The mean nearest-neighbour distance of TiN (rock salt) as a function of biaxial strain in the (111) plane

We search for the biaxial strain in the (111) plane that brings the mean nearest-neighbour distance of TiN (rock salt) to 2.1421 Å within 0.0010 Å, using PBE in CP2K. Runs are available at 0, +0.8, +1.6 and +2.4 % and at no other setting.

Our first run uses +2.4 % and returns 2.1499 Å.

It is known that stretching a crystal usually moves its atoms apart. As the present result is too high, the search continues with +1.6 % and finds 2.1420 Å.

That meets the target of 2.1421 Å within the tolerance, and the search stops after two runs.

Interpolating between the runs, we expect exactly 2.1421 Å at about +1.610 %.